Among 9 crystals that contain indium, we look for a volume per atom of 28.421 Å³ within 0.600 Å³. Candidates are run one after another with PBEsol in VASP.

Known values of mean atomic mass for all candidates:

```
candidate    structure  mean atomic mass (u)
Sr4Al3InSn4       P3m1                  85.1
InBiS             P3m1                 118.6
InNi4Si          P-6m2                  62.9
Al3Ga2In3N8       P3m1                  42.3
In4Te2SeS         Fmm2                 103.2
ScAl2InN4           Pm                  33.7
Al2InAsN4        P-42m                  37.5
InCdSbSe           R3m                 107.0
LiInSn2O6         Pmm2                  45.5
```

For crystals that contain indium, earlier results mostly pair a higher mean atomic mass with a larger volume per atom. Candidates are picked with this in mind. First up is Al3Ga2In3N8: 12.514 Å³. Below target, so we choose a higher mean atomic mass. InCdSbSe (107.0 u) gives 31.561 Å³. The linear estimate from the last two results is a mean atomic mass of about 96.3 u. In4Te2SeS, with 103.2 u, is nearest among those left and gives 28.411 Å³. The search is therefore over: this crystal meets 28.421 Å³.